**Search over strain along [010] under uniaxial stress for a prescribed uniaxial stress of Ge3PbO8 (C2/m)**

At which strain along [010] under uniaxial stress does the uniaxial stress of Ge3PbO8 (C2/m) come to 5.4 GPa within 0.6 GPa? This was determined from a series of r2SCAN calculations performed with VASP. Runs are available at -1.6, -0.8, +0.8 and +1.6 % and at no other settings.

We began at -0.8 %, which yields -2.9 GPa. The value obtained so far is too low. Since more stretching needs more tensile stress, the next run was made at +0.8 %, which gives 2.8 GPa. A linear estimate based on the last two points places the target near +1.53 %. We therefore ran at +1.6 %, the closest setting available, and obtained 5.4 GPa. This lies within the tolerance, and the search ends here.